# The band gap of crystals that contain magnesium and the search for a target value

Among 9 crystals that contain magnesium, we search for one with a band gap of 6.15 eV within 0.20 eV, calculating each candidate separately with PBE0@PBE in GPAW 26.7.0. Before these calculations, the structures were relaxed with a different method, LDA. For every candidate, the mean atomic mass is known beforehand, as shown below.

| candidate | structure | mean atomic mass (u) |
|---|---|---|
| MgZnO2 | P4/mmm | 30.42 |
| MgPbS2 | R3m | 73.91 |
| Mg2SiGeO6 | R3 | 24.53 |
| MgCdTe2 | P3m1 | 97.98 |
| Mg4Si3GeN8 | P1 | 22.89 |
| MgO | zinc blende | 20.15 |
| Mg2ZnCdO4 | P3m1 | 36.30 |
| MgSiO3 | C2/m | 20.08 |
| MgGeN2 | Pna2_1 | 31.24 |

For crystals that contain magnesium, earlier results show that a higher mean atomic mass mostly goes with a smaller band gap, and the choice of candidates followed this trend.

We start with MgPbS2, which gives a band gap of 2.49 eV. Since the value is too low, the next candidate is MgO, with a lower mean atomic mass of 20.15 u. Its result is 6.12 eV. The search stopped here, since this crystal gives the required value within the tolerance.